# Which of the crystals that contain potassium has the electronic permittivity I want?

Here the task is to find, among 10 crystals that contain potassium, a crystal whose electronic permittivity is 4.49, with a tolerance of 0.10. Each candidate is calculated separately with PBEsol, running VASP.

From earlier calculations I already know the minimum direct gap of each candidate:

```
candidate  structure  minimum direct gap (eV)
K2GeF6         P-3m1                    6.046
KSrGeO3F       P-6m2                    2.734
K5ICl4          R-3m                    3.533
KTlO            C2/m                    1.702
K2AgCl3        P-3m1                    2.707
K2PtH4        I4/mmm                    2.641
KLaZr2O6       Fm-3m                    2.678
K2PtBr6       P4/mnc                    1.354
K2NaCl3        P-3m1                    4.984
KSrSiO3F       P-6m2                    2.924
```

Earlier results tell me that, for crystals that contain potassium, the electronic permittivity mostly goes down when the minimum direct gap goes up. This guides which candidate I try next.

To begin, I calculate K5ICl4 and obtain an electronic permittivity of 2.54.

Since the value lies below the target, I choose a crystal with a smaller minimum direct gap. This is KTlO (1.702 eV), which gives 5.19.

Drawing a straight line through the two latest points, I expect the target at a minimum direct gap of about 2.186 eV. I take K2PtH4, at 2.641 eV, the nearest one left, and obtain 2.96.

I was aiming for 4.49. By the guiding rule and what I have computed, the minimum direct gap of the crystal I am after should lie between 1.702 eV and 2.641 eV. None of the remaining candidates sits in that interval, so I end the search. The closest was KTlO, at 5.19.